**Matching a set minimum optical phonon frequency within a group of crystals with the Heusler structure**

A minimum optical phonon frequency of 70.6 cm⁻¹, within 5.0 cm⁻¹, is sought among 13 crystals with the Heusler structure. Candidates are calculated one after another with PET-OMat-S in UPET 0.3.1.

Earlier calculations give the mean nearest-neighbour distance of each candidate. The table below lists them.

```
candidate  mean nearest-neighbour distance (Å)
MnNi2Hg                                   2.63
AlNi2Ru                                   2.52
MnAlFe2                                   2.46
GaNi2Ru                                   2.53
Ni2RuPb                                   2.66
GaCu2Au                                   2.65
CsNa2P                                    3.31
TaV2W                                     2.71
Ni2CuMo                                   2.52
Li2TiAl                                   2.68
MnGaCo2                                   2.46
TaNbSi2                                   2.74
AlRu2Mo                                   2.65
```

Earlier results for crystals with the Heusler structure show that those with a larger mean nearest-neighbour distance mostly have a lower minimum optical phonon frequency. This trend guided the choice of candidates.

The first calculation, for TaV2W, gives 131.2 cm⁻¹. The value is too high. The search moves to a larger mean nearest-neighbour distance. TaNbSi2, with 2.74 Å, gives 92.5 cm⁻¹. This lies above the target. A larger mean nearest-neighbour distance is needed. CsNa2P has 3.31 Å and gives 72.8 cm⁻¹. With 72.8 cm⁻¹, CsNa2P meets the target. The search ends here.